Which of 11 crystals that contain magnesium has an effective electron mass of 0.26 mₑ, to within 0.01 mₑ? To answer this, the effective electron mass is calculated with PBE in VASP for one candidate at a time. For each candidate, the minimum direct gap has been determined in earlier calculations. These values are collected below.

```
candidate    structure  minimum direct gap (eV)
Mg2BeCd2Te5        R3m                    1.342
MgSnO3             R32                    2.276
Mg4HfGeO8         P3m1                    3.378
Mg4CdSe4S         Imm2                    2.162
Mg2HgS3         P6_3mc                    1.110
Mg3Zn2CdTe6         Pm                    1.182
MgZn3HgS5          R3m                    0.935
MgCd2SnO4         Pmm2                    1.733
Mg5Te2SeS2       I-4m2                    1.919
MgAl2C2          P-3m1                    2.932
MgZnSn4O10        Amm2                    1.377
```

For crystals that contain magnesium, earlier results suggest that a larger minimum direct gap usually accompanies a larger effective electron mass, and the candidates are chosen with this in mind.

For MgZn3HgS5, the first candidate, the calculation yields 0.15 mₑ. The result lies below the target. A candidate with a larger minimum direct gap is therefore selected, namely Mg2BeCd2Te5, at 1.342 eV, and its calculation yields 0.13 mₑ. For Mg2BeCd2Te5, the value departs from the target rather than approaching it. This shows that the minimum direct gap is not all that matters, and further candidates are considered. To raise the result, the search moves to a larger minimum direct gap, selecting Mg5Te2SeS2 (1.919 eV). The value obtained is 0.22 mₑ. A linear estimate from the last two results suggests a minimum direct gap of roughly 2.175 eV. Among the candidates left, Mg4CdSe4S (2.162 eV) is nearest, and its calculation yields 0.19 mₑ. Against the expected tendency, Mg4CdSe4S lies further from the target than before. The minimum direct gap evidently does not determine the outcome on its own, and the search proceeds. Since the value falls short of the target, the next candidate should have a larger minimum direct gap. The choice falls on MgSnO3 (2.276 eV), which gives 0.26 mₑ. This crystal thus satisfies the criterion, and the search ends here.